Which of 12 crystals that contain sodium has a band gap of 3.06 eV, within 0.10 eV? The band gap is calculated with PBE in CP2K, one candidate at a time. For guidance, here is the known mean atomic mass of each candidate:

| candidate | structure | mean atomic mass (u) |
|---|---|---|
| NaCrP2S7 | C2 | 32.85 |
| Na3TaH6O7 | R3 | 21.64 |
| CsNa2BO3 | Pmmn | 33.96 |
| Na2TaNbO6 | C2 | 41.58 |
| NaLiMn2O4 | P2/m | 25.48 |
| NaLi3H4 | Pm-3m | 5.98 |
| NaCrSeS | R3m | 46.50 |
| KNaPt4Se3S3 | Cm | 97.96 |
| NaLaSO | P4/nmm | 52.49 |
| NaAgPdH4 | I-4m2 | 34.47 |
| NaNbO3 | R-3 | 32.78 |
| KNa3F4 | Pm-3m | 23.01 |

Earlier work on crystals that contain sodium links mean atomic mass to band gap. A higher mean atomic mass mostly comes with a smaller band gap. The choice of candidates follows this. We start with KNaPt4Se3S3, which gives 1.00 eV. The result is below the target, so we pick a crystal with a lower mean atomic mass. This is NaLaSO, with 52.49 u. It yields 3.03 eV. The result matches the target within the tolerance. The search ends with this crystal after two runs.